Finding the share of Se replaced by Te that gives Pt3Se4S2 (single layer) its target formation energy

This memo tracks a search: for Pt3Se4S2 (single layer), what share of Se replaced by Te brings the formation energy to −0.405 eV/atom within 0.003 eV/atom? Each run uses r2SCAN in VASP 6.6.1. We can run the calculations at 0, 25, 50, 75 and 100 % and at no other settings.

At 0 %, the first result is −0.438 eV/atom. Run one was already at the end of the range, and the value was too low. That leaves one direction to go, so the next run used 25 %. Result: −0.418 eV/atom.

The straight line through the two most recent runs hits the target around 41 %. At 50 %, the nearest available setting, we get −0.403 eV/atom. Close enough to the target of −0.405 eV/atom, so we are done after three runs.